The mean nearest-neighbour distance of LaAlO3 (cubic perovskite) as a function of pressure

We ask at which pressure the mean nearest-neighbour distance of LaAlO3 (cubic perovskite) reaches 2.027 Å, within 0.002 Å, and answer with LDA calculations in Quantum ESPRESSO. Runs are available at 0, 3, 6, 9 and 12 GPa and at no other setting.

Our first run uses 9 GPa and returns 2.002 Å. It is known that pressure usually brings the atoms closer together. As the present result is too low, the search continues with 6 GPa and finds 2.010 Å. Drawing a straight line through the last two results places the target near −0.4 GPa. We take 0 GPa, the nearest setting we can use, and obtain 2.027 Å. The result lies within the tolerance, which ends the search after three runs.